ReWS4 (P-6m2): choosing the pressure to reach a target lattice parameter a

The question here is at which pressure the lattice parameter a of ReWS4 (P-6m2) reaches 3.147 Å, within 0.003 Å. We answer it with rev-vdW-DF2 calculations in VASP. Only the settings 0, 1.5, 3 and 4.5 GPa can be computed, and the search is restricted to these values.

A first run at 0 GPa yields 3.182 Å.

The result so far is too high, and pressure usually shortens the lattice parameters. On that basis the search continues with 3 GPa, which returns 3.132 Å.

A linear estimate from the last two runs puts the target near 2.1 GPa. We run at 1.5 GPa, the closest setting available, and get 3.148 Å.

Since this is within the tolerance, we stop here.